AlIn2Sb2As (F222): locating a target strain normal to the plane as a function of biaxial strain in the (001) plane

The biaxial strain in the (001) plane required for the strain normal to the plane of AlIn2Sb2As (F222) to reach 2.05 %, within a tolerance of 0.30 %, is located by a series of TPSS runs in VASP. Only the settings -3, -1.5, +1.5 and +3 % were accessible to the calculations.

At -3 %, a value of 2.57 % is obtained. Because a crystal that is stretched in a plane usually gets thinner across it and the current value was too high, +1.5 % was chosen for the next run, giving -1.03 %. The target is bracketed by the runs at -3 % and +1.5 %. An intermediate setting, -1.5 %, gives 1.25 %. No setting meets the tolerance. The neighbouring settings -3 % and -1.5 % give results either side of the target of 2.05 %, but neither lies close enough. The nearer is -3 %, with 2.57 %, and a straight line between the two results reaches 2.05 % at about -2.4 %.